ScCu2N2Cl (P-6m2): the thickness of a film with (11-20) faces required for a given surface energy

Calculations with PET-MAD-S 1.6 in UPET were used to find the thickness of a film with (11-20) faces at which ScCu2N2Cl (P-6m2) has a surface energy of 0.705 J/m², within 0.002 J/m². Calculations are restricted to the settings 4.8, 6.3, 7.9 and 9.5 Å, and no others can be run.

At 4.8 Å, the first run gave 0.821 J/m².
Since the first run already used an extreme setting and its value came out too high, the search could only continue in one direction. The next run was made at 6.3 Å, which gave 0.710 J/m².
The direction was right but the step too short, so the search went on to 9.5 Å, which gave 0.689 J/m².
As the target is bracketed by the runs at 6.3 Å and 9.5 Å, a run at 7.9 Å, between them, followed and gave 0.705 J/m².
At 7.9 Å, the value of 0.705 J/m² meets the target. The search took four runs.

The runs referred to above are summarised in the following table, in the order in which they were performed.

```
thickness (Å)  surface energy (J/m²)
4.8                            0.821
6.3                            0.710
9.5                            0.689
7.9                            0.705
```